Which of 12 crystals of three elements reaches a band gap of 1.733 eV, within 0.100 eV? Candidates are calculated one after another with HSE06 in VASP 6.6.1. All structures had been relaxed with PBEsol before these calculations.

Mean atomic mass is already known for each candidate:

```
candidate     structure  mean atomic mass (u)
TaBiTe4          Pmn2_1                 150.1
WTeS              F-43m                 114.5
MgCd2Te3           P3m1                 105.3
NbBiO4             Pnna                  61.0
BeCd2Te3           Imm2                 102.8
SiPbS3              R3c                  66.3
NaLiSe     half-Heusler                  36.3
InTlTe5             I-4                 136.7
TaZn2N3            C2/m                  59.0
Sn4SeS7             R3m                  64.9
Cd2TeSe            R-3m                 107.8
ScBiN2             C2/m                  70.5
```

Among crystals of three elements, a higher mean atomic mass has mostly gone with a smaller band gap in earlier results. The search uses this to choose candidates.

Starting with ScBiN2, the calculated band gap is 0.795 eV. NaLiSe follows, chosen for its lower mean atomic mass of 36.3 u. Result: 3.543 eV. A straight-line estimate gives a mean atomic mass of about 58.8 u. Of the remaining candidates, TaZn2N3 at 59.0 u is nearest. Result: 2.030 eV. A straight line through the last two results puts the target at a mean atomic mass of about 63.5 u. Closest among those left is Sn4SeS7 (64.9 u), which gives 1.723 eV. The target is met within the tolerance, and this crystal ends the search.